We look for the thickness of a film with (110) faces at which the electron affinity of MgO (rock salt) reaches 2.325 eV within 0.005 eV, and answer this with HSEsol calculations in VASP. A relaxation with PBE provides the crystal structures used here. Calculations are possible at 4.5, 9, 13.5 and 18 Å and at no intermediate or further settings.

We start at 4.5 Å and obtain 2.908 eV. A first result above the target at the outermost setting leaves only one direction open. The search therefore turns to 9 Å and finds 2.397 eV. This moves toward the target without reaching it, so the next run lies further on, at 13.5 Å. It gives 2.323 eV. This is close enough to the target of 2.325 eV, which ends the search after three runs.